The task is to find, among 15 crystals that contain niobium, a crystal with a formation energy of -0.5597 eV/atom, to within 0.1000 eV/atom. Each candidate is calculated separately with PBEsol in VASP 6.6.1.

The following table gives the mean nearest-neighbour distance of the candidates, taken from earlier calculations.

\begin{tabular}{lrr}
\hline
candidate & structure & mean nearest-neighbour distance (Å) \\
\hline
Nb3Pt4WSi4 & Pm & 2.45 \\
Hf2TiNbS8 & Cmm2 & 2.40 \\
ScNbO4 & P2\_1/c & 1.98 \\
NbAlPb2O6 & P4/mmm & 2.08 \\
TaNbRuW & F-43m & 2.74 \\
Nb2Co3Ni & P6\_3/mmc & 2.47 \\
NbGaO4 & Pmc2\_1 & 1.83 \\
Ta2NbVO8 & C222 & 1.99 \\
Sc2HfNbAg4 & Pmm2 & 2.88 \\
TaNb2P3 & Amm2 & 2.52 \\
Zr2TaNbN4 & Cm & 2.21 \\
BaSr2Nb3O9 & P4/mmm & 2.18 \\
TaNbSe5 & Amm2 & 2.49 \\
NbWSi & P-62m & 2.55 \\
NbCr4C5 & R-3m & 2.04 \\
\hline
\end{tabular}

Earlier results for crystals that contain niobium show that those with a larger mean nearest-neighbour distance mostly have a higher formation energy. This guides the choice of the next candidate.

For Ta2NbVO8, the first candidate, the calculation gives -2.6292 eV/atom. This is too low, so the next candidate has a larger mean nearest-neighbour distance: NbWSi, with 2.55 Å. It gives -0.4934 eV/atom. This crystal meets the target of -0.5597 eV/atom, and the search stops here.